### Fe3NiO4 (Pmmm) with the biaxial strain in the (001) plane varied to match a required in-plane stress

For Fe3NiO4 (Pmmm), the question was which biaxial strain in the (001) plane would bring the in-plane stress to 1.60 GPa, within 0.40 GPa. Runs with PBEsol in VASP were made to settle it. Runs could be carried out only at -2, -1, +1 and +2 %, so the search was restricted to these settings.

A first run was made at +2 %. It gave 4.64 GPa.
Given a value that was too high, and given that more stretching needs more tensile stress, the search moved to -1 %. The calculation returned -1.48 GPa.
The linear estimate from the last two runs was about +0.5 %. The closest setting available was +1 %, and it gave 1.78 GPa.
This was within the tolerance of the target, and the search ended after three runs.